Among 13 crystals that contain cadmium, which one has a formation energy of -1.67 eV/atom, to within 0.09 eV/atom? Each candidate is calculated in turn with MACE-MPA-0, using MACE.

The following table gives the volume per atom for each candidate, as found in earlier calculations.

| candidate | volume per atom (Å³) |
|---|---|
| CdTiO3 (R32) | 12.2 |
| ZnCd3S4 (P-43m) | 24.6 |
| Zn2CdCuO4 (P3m1) | 13.3 |
| CdAuSn (P6_3/mmc) | 22.5 |
| InCd2Pd (F-43m) | 19.9 |
| Ga4CdCuO8 (F-43m) | 11.4 |
| CdCu2SnO4 (P312) | 14.6 |
| GaCd2CuTe4 (Cm) | 32.6 |
| Zn2Cd4Se5S (P3m1) | 27.3 |
| Mg4CdTe5 (R3m) | 34.8 |
| Mg3CdO4 (P-4m2) | 13.3 |
| ZnCdSeS (I2_12_12_1) | 24.9 |
| CaCdAsBr (P-6m2) | 31.2 |

In earlier results for crystals that contain cadmium, crystals with a larger volume per atom have usually had a higher formation energy. The search makes use of this trend.

1. Our first candidate, CaCdAsBr, gives -0.97 eV/atom.
2. To bring the value down, we pick a crystal with a smaller volume per atom: CdAuSn, at 22.5 Å³. This gives -0.05 eV/atom.
3. Contrary to the rule of thumb, CdAuSn takes us further from the target. Clearly the volume per atom does not decide everything, but we carry on. Since the value is too high, we try Ga4CdCuO8, whose volume per atom is smaller at 11.4 Å³. The result is -1.68 eV/atom.

This is the crystal we were looking for, so the search stops here.